Finding the biaxial strain in the (100) plane at which MgWS4 (P2/c) reaches the wanted mean nearest-neighbour distance

The task is to find the biaxial strain in the (100) plane giving MgWS4 (P2/c) a mean nearest-neighbour distance of 2.3176 Å, to within 0.0008 Å. Runs are done with r2SCAN in the unnamed plane-wave code. Only the settings -4.5, -3, -1.5 and 0 % are available for runs.

At 0 %, the first run gives 2.3236 Å.

So far the result is too high, and stretching a crystal usually moves its atoms apart. The search therefore moves to -3 %, giving 2.3119 Å.

A straight line through the last two runs reaches the target at about -1.5 %. The nearest available setting, -1.5 %, gives 2.3175 Å.

This is within tolerance of the target, so the search ends.